Tuning the Fermi velocity of ZnNiSn2 (P-3m1) by pressure

We search for the pressure at which the Fermi velocity of ZnNiSn2 (P-3m1) reaches 9.59 ×10⁵ m/s within 0.03 ×10⁵ m/s, computing each run with r2SCAN in VASP 6.6.1. The setup permits runs at 0, 2.5, 5 and 7.5 GPa. No intermediate or further settings enter the calculation.

We start at 0 GPa and obtain 9.10 ×10⁵ m/s. The value from the first run is too low. That run used an extreme setting, so the search moves to the one side left open and tries 2.5 GPa. The result is 9.35 ×10⁵ m/s.

A linear estimate from the last two runs places the target near 4.9 GPa. We run at 5 GPa, the closest setting available, and obtain 9.57 ×10⁵ m/s. This is close enough to the target of 9.59 ×10⁵ m/s, and the protocol ends after three runs.